Calculations with r2SCAN+D3(BJ) in VASP 6.6.1 were used to find at which share of Cl replaced by Se the distance to the site's neighbours of MgZnCl4 (P-4m2) came to 2.396 Å, within 0.002 Å. No runs were possible at settings other than 0, 3.12, 6.25 and 12.5 %.

At 3.12 %, the first result was 2.391 Å.

The value fell short of the target, and one run alone gave no direction. A run at 0 % followed and gave 2.284 Å.

Reversing direction, the next run was made at 12.5 %, giving 2.397 Å.

This met the target within the tolerance. In all, three runs were made.